### WMoAs2P2 (Cm) and the strain along [001] under uniaxial stress needed for a target mean nearest-neighbour distance

To find where the mean nearest-neighbour distance of WMoAs2P2 (Cm) comes to 2.350 Å, within 0.001 Å, we vary the strain along [001] under uniaxial stress and calculate each setting with PBEsol in VASP 6.6.1. We can compute the crystal only at -1, 0, +1 and +2 %.

We start at +2 % and obtain 2.363 Å. The current value is too high. It is known that stretching a crystal usually moves its atoms apart, so the search shifts to +1 % and finds 2.359 Å.

A linear estimate places the target around −1.2 %. We take the nearest setting, −1 %, and obtain 2.350 Å. That meets the target of 2.350 Å within the tolerance, so no further runs are needed.

The table below lists every run described above, in the order we carried them out.

```
strain (%)  mean nearest-neighbour distance (Å)
2                                         2.363
1                                         2.359
−1                                        2.350
```